Among 14 crystals of space group Cmmm, which one has a static permittivity of 6 to within 1? I find out by calculating candidates one by one with PBEsol, in VASP. From earlier calculations, the candidates have the band gaps shown here.

```json
[
  {"candidate": "LiAlF4", "band gap (eV)": 7.463},
  {"candidate": "TiSi3O8", "band gap (eV)": 1.707},
  {"candidate": "TiGe3O8", "band gap (eV)": 1.533},
  {"candidate": "ZrGe2SnO8", "band gap (eV)": 1.784},
  {"candidate": "Si3SnO8", "band gap (eV)": 3.325},
  {"candidate": "GeTeO4", "band gap (eV)": 0.442},
  {"candidate": "BiSbO4", "band gap (eV)": 0.855},
  {"candidate": "SiGe2SnO8", "band gap (eV)": 1.785},
  {"candidate": "TiSn3O8", "band gap (eV)": 1.791},
  {"candidate": "HfGe2SnO8", "band gap (eV)": 1.772},
  {"candidate": "Y4TeSeO4", "band gap (eV)": 1.550},
  {"candidate": "HfGe3O8", "band gap (eV)": 1.865},
  {"candidate": "KAlF4", "band gap (eV)": 6.648},
  {"candidate": "La4TeSO4", "band gap (eV)": 2.336}
]
```

The choice is guided by a trend seen earlier for crystals of space group Cmmm. Where the band gap is larger, the static permittivity is mostly lower. GeTeO4 comes first and gives 167. To bring the value down I take LiAlF4, whose band gap of 7.463 eV is larger. It yields 6. This crystal meets the target of 6, so the search ends here.